Target: a Fermi velocity of 6.800 ×10⁵ m/s for CaCuO2 (P4/mmm), within 0.005 ×10⁵ m/s, reached by adjusting the pressure. Method: PBEsol, in the unnamed code. We can perform runs at 0, 5, 10 and 20 GPa, but at no other settings.

A first calculation at 0 GPa returns 6.744 ×10⁵ m/s. The starting setting was the most extreme one available, and the value it produced was too low. It follows that the answer must lie among the settings on one side only. The next step therefore takes 10 GPa, with the result 6.801 ×10⁵ m/s. The deviation from the target is now within the tolerance. The search therefore ends after two runs. If the runs are interpolated, the setting for exactly 6.800 ×10⁵ m/s comes out at roughly 9.82 GPa.